Here we search 11 crystals that contain selenium for a band gap of 0.741 eV, to within 0.070 eV. Each candidate is calculated in turn with PBEsol, using ABINIT.

For every candidate, earlier calculations provide the formation energy, listed below.

```
candidate     structure  formation energy (eV/atom)
K3NaTeSeO6           P3                       −1.48
Sn2SeS             R-3m                       −0.46
Zn6Be2TeSeS6         Pm                       −0.71
Cd3HgSeS3          P3m1                       −0.50
ZrHf2TiSe8        P-42m                       −1.01
MgZnSe2           Fd-3m                       −0.81
Hg6Sn2TeSe7          Pm                       −0.22
MgZnSe2              Cm                       −0.92
LiAgSe             P2_1                       −0.62
Zn2SeS           P6_3mc                       −0.73
MgZnSe2            Imma                       −0.81
```

In earlier results for crystals that contain selenium, a smaller band gap mostly came with a higher formation energy, so the formation energy serves as a guide. First up is Sn2SeS, which gives 0.000 eV. That is too low, so a crystal with a lower formation energy is next: Zn2SeS, whose formation energy is −0.73 eV/atom. It gives 1.439 eV. The last two results, taken on a straight line, suggest a formation energy of roughly −0.60 eV/atom. Nearest to that among the rest is LiAgSe (−0.62 eV/atom), giving 0.000 eV. A linear estimate from the last two results points to a formation energy of about −0.68 eV/atom. The closest remaining candidate is Zn6Be2TeSeS6 (−0.71 eV/atom), which gives 0.921 eV. The search ends without a match. Based on the results so far and the rule guiding the search, the wanted crystal should have a formation energy between −0.71 eV/atom and −0.62 eV/atom, but none of the untried candidates falls in that range. The closest result was Zn6Be2TeSeS6's, at 0.921 eV. This took four runs in total.